# Finding the biaxial strain in the (110) plane at which BeS (zinc blende) reaches the wanted mean nearest-neighbour distance

Using r2SCAN in VASP, we search for the biaxial strain in the (110) plane at which the mean nearest-neighbour distance of BeS (zinc blende) equals 2.113 Å within 0.001 Å. At present, runs can be done only at -1.5, -0.75, 0, +0.75 and +1.5 %.

The first run, at 0 %, gives 2.110 Å. The value so far is too low. Since stretching a crystal usually moves its atoms apart, the next run used +0.75 %, which gave 2.113 Å. This is within tolerance of the target, so the search ends.